Using PBE in VASP 6.6.1, we calculate the formation energy of 14 crystals of space group C2 one by one until a value of -0.45 eV/atom, within 0.10 eV/atom, turns up. We start from the mean nearest-neighbour distance of each candidate, known from earlier calculations:

```
candidate,mean nearest-neighbour distance (Å)
Ta3WSi2,2.578
YScN2,2.298
Zr6TiGeO16,1.973
Ga3In2As5,2.531
V3Al3Bi2Sb,2.783
MgSc6HfO12,1.995
CuAuSi4Sn4,2.568
Sc4Se2SO3,2.274
TeSe5,2.451
Al3As2PO12,1.667
LaYNb2O8,1.970
TiNbSi2Ge2,2.599
Si3SnO8,1.657
Si3Ge,2.375
```

Earlier results for crystals of space group C2 show that those with a larger mean nearest-neighbour distance mostly have a higher formation energy. We use this to guide the choice.

Candidate one: Si3SnO8. Result: -2.43 eV/atom. Because the result is too low, Sc4Se2SO3 is calculated next. Its mean nearest-neighbour distance of 2.274 Å is larger, and it yields -2.38 eV/atom. The result is below the target, which points to a crystal with a larger mean nearest-neighbour distance. For V3Al3Bi2Sb, with a mean nearest-neighbour distance of 2.783 Å, the value obtained is 0.12 eV/atom. A linear estimate based on the last two results gives a mean nearest-neighbour distance of about 2.667 Å. The closest remaining candidate, TiNbSi2Ge2 with 2.599 Å, gives -0.44 eV/atom. The value is within the tolerance, so the search ends with this crystal after four runs.